Among 10 crystals that contain sulfur, a crystal with a minimum direct gap of 2.335 eV, within 0.100 eV, is sought. Calculations with PBE0@PBE in GPAW are carried out for one candidate after another. Prior to these calculations, all structures were relaxed with r2SCAN+D3(BJ).

The following table gives the known mean atomic mass of each candidate.

\begin{tabular}{lrr}
\hline
candidate & structure & mean atomic mass (u) \\
\hline
ZrHf2Se4S2 & Cm & 92 \\
W4SeS7 & Cm & 87 \\
Ga4SeS3 & Cm & 57 \\
Hg3Bi2S2Cl8 & C2/m & 91 \\
Hf2Se3S & Pm & 104 \\
ZrPtS4 & P2/m & 69 \\
W3MoS8 & R3m & 75 \\
H2S & P4\_2nm & 11 \\
Sb4Se3S3 & Pmn2\_1 & 82 \\
Li2S & rutile & 15 \\
\hline
\end{tabular}

For crystals that contain sulfur, earlier results indicate that the minimum direct gap mostly falls as the mean atomic mass rises. Candidates were therefore chosen on this basis.

Hf2Se3S is calculated first. A minimum direct gap of 2.220 eV is obtained. The last value lies below the target. Moving to a lower mean atomic mass, ZrHf2Se4S2 (92 u) is calculated, and 2.340 eV is obtained. The target of 2.335 eV is matched within the tolerance by this crystal, and the search was closed after two runs.